In this example we ask which of 13 crystals of space group P4mm that contain oxygen has a maximum atomic spin moment of 3.4 μB, within 0.1 μB. The maximum atomic spin moment is calculated for one candidate at a time, using rev-vdW-DF2 in VASP. Earlier calculations have already given the mean nearest-neighbour distance of every candidate. These values are collected in the following table.

```
candidate    mean nearest-neighbour distance (Å)
Zn2Cu3Ge3O8                                1.990
Cr2SiPbO6                                  1.899
CuGe2Pb3O6                                 2.161
Sc2CoIrO6                                  1.979
CoNiBi2O6                                  1.983
Cr2SnPbO6                                  1.936
CrSbO3                                     1.998
TiSbO3                                     1.973
MnGeO2                                     2.001
CuGe2Sn3O6                                 2.118
MnPO3                                      1.842
TiBiO3                                     2.013
CdCu2SnO4                                  2.027
```

For crystals of space group P4mm that contain oxygen, earlier results suggest a simple rule: where the mean nearest-neighbour distance is larger, the maximum atomic spin moment is mostly smaller. We let this rule guide the search.

1. We begin with CuGe2Pb3O6. Its maximum atomic spin moment comes out as 0.1 μB.
2. Since the value is too low, the next candidate should have a smaller mean nearest-neighbour distance. We take Cr2SnPbO6 (1.936 Å) and find 2.1 μB.
3. Because this is too low, the next run is for MnPO3, a crystal with a smaller mean nearest-neighbour distance (1.842 Å). It yields 3.4 μB.

Since the value lies within the tolerance, this is the crystal we set out to find. In total the search required three runs.